The aim was to find the pressure at which the volume per atom of AlGa2P3 (I-4m2) reached 21.06 Å³, within 0.10 Å³. This was answered with GFN1-xTB calculations in tblite 0.8.0. Runs were possible only at the following settings: 0, 2, 4 and 8 GPa.

The search began at 2 GPa, which gave 21.49 Å³. The value so far was too high. Since pressure lowers the volume per atom, the next run used 8 GPa, which gave 20.14 Å³. The last two runs, joined by a straight line, met the target near 3.9 GPa. The next run used 4 GPa, as near as was available, and gave 20.99 Å³. The value lay within the tolerance, which ended the search.